The task is to find, among 11 indium vacancies, a crystal whose defect formation energy is 1.4 eV to within 0.1 eV. Candidates are computed one by one with MACE-MPA-0 in MACE. From earlier calculations, the candidates have these values of outward shift of the neighbours:

```
candidate   crystal structure                                                       defect  mean outward shift of neighbours (Å)
GaInAs2                 P-4m2                                 In vacancy, cell of 31 atoms                                -0.326
Hf2InPt2Sb              I-42d                                 In vacancy, cell of 23 atoms                                -0.031
InAlSb2                  P3m1                   In vacancy (site 1 of 3), cell of 35 atoms                                -0.405
Al2GaIn3N6                 Cm                   In vacancy (site 1 of 3), cell of 35 atoms                                 0.049
Ga2In3As4P                R3m          In vacancy (next to 3 As and 1 P), cell of 29 atoms                                -0.328
In3Cu8Sn                  R3m  In vacancy (next to 12 Cu, 1 In and 3 Sn), cell of 35 atoms                                -0.060
InTe                        –                          In vacancy, sheet, cell of 35 atoms                                -0.728
AlIn2As3                 Imm2                                 In vacancy, cell of 29 atoms                                -0.295
AlIn5Sb6                 Pmm2                   In vacancy (site 2 of 3), cell of 23 atoms                                -0.371
InSb                 wurtzite                                 In vacancy, cell of 35 atoms                                -0.372
In4SbAs2P                Pmm2          In vacancy (next to 2 As and 2 P), cell of 31 atoms                                -0.180
```

Among indium vacancies, a larger outward shift of the neighbours has mostly gone together with a higher defect formation energy in earlier results, and we use this to choose.

We calculate the In vacancy in AlIn2As3 first and obtain 2.2 eV.

The value exceeds the target, so we turn to a crystal with a smaller outward shift of the neighbours. For the In vacancy in InAlSb2, at -0.405 Å, the result is 1.2 eV.

A straight line through the last two results puts the target at an outward shift of the neighbours of about -0.383 Å. Of the candidates left, the In vacancy in InSb comes nearest (-0.372 Å), and it gives 1.1 eV.

This is a step in the wrong direction: the In vacancy in InSb departs from the target despite the rule of thumb. So the outward shift of the neighbours does not decide everything, and we carry on. To bring the value up, we pick the In vacancy in GaInAs2, whose outward shift of the neighbours of -0.326 Å is larger. This yields 1.8 eV.

That is too high, so next we take a crystal with a smaller outward shift of the neighbours: the In vacancy in AlIn5Sb6, whose outward shift of the neighbours is -0.371 Å. It gives 1.4 eV.

Since the result lies within the tolerance, this is the crystal sought and no further candidates need checking.